Runs with PBE in VASP search for the pressure that brings the lattice parameter b of TiNbCu2 (Pmm2) to 4.5769 Å, within 0.0040 Å. Runs are possible only at 0, 2, 4 and 8 GPa.

A first calculation at 0 GPa returns 4.6626 Å. Because pressure usually shortens the lattice parameters, a value that is too high calls for a move toward 4 GPa. There the result is 4.6182 Å. A straight line through the last two runs reaches the target near 7.7 GPa. The nearest available setting is 8 GPa, which gives 4.5794 Å. Close enough to 4.5769 Å. The search stops after three runs.